## A search over biaxial strain in the (0001) plane for a given minimum direct gap in MgSiO3 (R-3)

For MgSiO3 (R-3), we look for the biaxial strain in the (0001) plane that brings the minimum direct gap to 8.10 eV, allowing a tolerance of 0.03 eV. Each run is a calculation with mBJ in VASP. The structures used here were not relaxed with the same method. They had been relaxed earlier with PBE. It is worth stating the constraint explicitly: the only settings available for runs are -3, -2, -1 and 0 %.

The first calculation is done at -3 %. It gives 8.26 eV. With the first run at one end of the range and its value too high, there is only one direction left to search. -1 % comes next and yields 7.96 eV. A straight line through the last two runs reaches the target at about -1.9 %. The nearest available setting is -2 %, and it gives 8.12 eV. That lies within the tolerance of the target, so the search ends here.